**Workflow record: effective hole mass of SiGe3O8 (C2) controlled by biaxial strain in the (010) plane**

The question was which biaxial strain in the (010) plane gave SiGe3O8 (C2) an effective hole mass of 2.76 mₑ, within 0.01 mₑ. It was answered with calculations using PBE in CP2K. The workflow allowed runs at -2.4, -1.6, -0.8 and 0 % and at no other settings.

A first calculation was made at 0 %. The result was 2.85 mₑ. A value that was too high came from the first run, which had used the setting at the end of the range. The search therefore continued with −0.8 % on the only side left, and this run gave 2.81 mₑ. From the last two runs, a linear estimate placed the target near −1.80 %. The nearest available setting, −1.6 %, gave 2.76 mₑ. The result lay close enough to the target of 2.76 mₑ, so the search stopped here.